Screening crystals of two elements for a chosen net spin moment per atom

This section records a search among 16 crystals of two elements for one with a net spin moment per atom of 0.418 μB, within 0.080 μB. Each candidate was calculated in turn with AM05 in SIESTA 5.4.2. Earlier calculations give the density of states near the Fermi level of all candidates, as listed below.

| candidate | DOS within 0.2 eV of the Fermi level (states/eV per atom) |
|---|---|
| FeNi (CsCl type) | 1.632 |
| Fe2Pd (Fmmm) | 0.816 |
| MnSe (zinc blende) | 0.252 |
| MnFe2 (Fmmm) | 1.170 |
| NiPt (R-3m) | 1.556 |
| FeF2 (rutile) | 0.800 |
| FePt (CsCl type) | 1.497 |
| FeCl2 (rutile) | 1.163 |
| FeNi2 (I4/mmm) | 0.849 |
| MnBi (NiAs type) | 0.491 |
| Ni3Au (Cu3Au type) | 1.730 |
| FeBr2 (rutile) | 1.336 |
| CrC (rock salt) | 1.067 |
| Fe2Co (Fmmm) | 0.792 |
| TiCu (CsCl type) | 1.750 |
| CoSi (CsCl type) | 0.937 |

I relied on a trend seen in earlier results for crystals of two elements: where the density of states near the Fermi level is higher, the net spin moment per atom mostly falls.

1. A first run for MnBi gives 1.700 μB.
2. The result lies above the target, so the next candidate was MnFe2, with a higher density of states near the Fermi level of 1.170 states/eV per atom. Its result is 1.632 μB.
3. Too high, so I looked for a higher density of states near the Fermi level and took TiCu (1.750 states/eV per atom). The result is 0.118 μB.
4. A straight line through the last two results puts the target at a density of states near the Fermi level of about 1.635 states/eV per atom. Of the remaining candidates, FeNi comes nearest, at 1.632 states/eV per atom. It gives 1.746 μB.
5. A straight line through the last two results puts the target at a density of states near the Fermi level of about 1.728 states/eV per atom. Of the remaining candidates, Ni3Au comes closest (1.730 states/eV per atom), and it gives 0.390 μB.

I therefore take this crystal as the answer to the search, after five runs in total.